Among 11 crystals that contain tin, one with an effective electron mass of 1.147 mₑ (tolerance 0.010 mₑ) is sought. The effective electron mass is calculated candidate by candidate using PBE in VASP.

Previously calculated values of the band gap are as follows for each candidate.

| candidate | structure | band gap (eV) |
|---|---|---|
| SnAs2S4 | Pnma | 0.7 |
| Hf2SiSnO8 | Pc | 2.8 |
| BaSn2PbO6 | I-42m | 1.2 |
| ZrSiSn2O8 | Cm | 3.0 |
| SrAl2SnO6 | Imm2 | 1.3 |
| Tl2SnPbI6 | P4/m | 1.1 |
| HfSiGeSnO8 | Pmmm | 1.3 |
| ZnSn2O5 | Cmcm | 0.8 |
| CsRbSn2I6 | P4/mmm | 0.5 |
| Ge2SnN4 | Cc | 0.6 |
| HfSn2Pb3O9 | Cmmm | 2.3 |

Among crystals that contain tin, a larger band gap has mostly gone with a larger effective electron mass in earlier results. The search uses this to pick the next candidate. The search starts with ZnSn2O5, which gives 0.202 mₑ. Since this lies below the target, the next candidate is ZrSiSn2O8, with a larger band gap of 3.0 eV. It gives 1.151 mₑ. With this result the crystal sought has been found, and the search ends.